The question is at which thickness of a hydrogen-capped film with (111) faces the ionisation energy of C (diamond) reaches 3.636 eV, within 0.040 eV. I answer it with r2SCAN+rVV10 calculations in VASP 6.6.1. Structural relaxation was done separately, with r2SCAN, before the calculations reported here. The settings open to me are 4.1, 10.3, 16.5 and 22.6 Å. Nothing in between can be run.

At 16.5 Å the result is 3.503 eV.

The value is below the target. With only one point I cannot tell which way to move, so I ran a second calculation at 4.1 Å, which gives 4.172 eV.

The runs at 4.1 Å and 16.5 Å bracket the target. The next run, at 10.3 Å, gives 3.641 eV.

With 3.641 eV at 10.3 Å, the target of 3.636 eV is met.

All runs from the steps above appear below in chronological order.

```json
[
  {"thickness (Å)": 16.5, "ionisation energy (eV)": 3.503},
  {"thickness (Å)": 4.1, "ionisation energy (eV)": 4.172},
  {"thickness (Å)": 10.3, "ionisation energy (eV)": 3.641}
]
```